Using MACE-MPA-0 in MACE 0.3.16, we search for the strain along [010] under uniaxial stress that gives Mn2Fe2Ni3Pd (Pmmm) a uniaxial stress of 0.7 GPa, within a tolerance of 0.2 GPa. Only the settings -1.5, -0.75, +0.75 and +1.5 % can actually be computed here.

Our first calculation is at −0.75 %, and it gives −0.9 GPa. The current value is too low. From physics, more stretching needs more tensile stress, so the search moves on to +1.5 %. The result is 1.7 GPa. A linear estimate from the last two points puts the target near +0.63 %, so we run at +0.75 %, the closest setting, and get 0.8 GPa. That is within the tolerance, so the search ends here after three runs.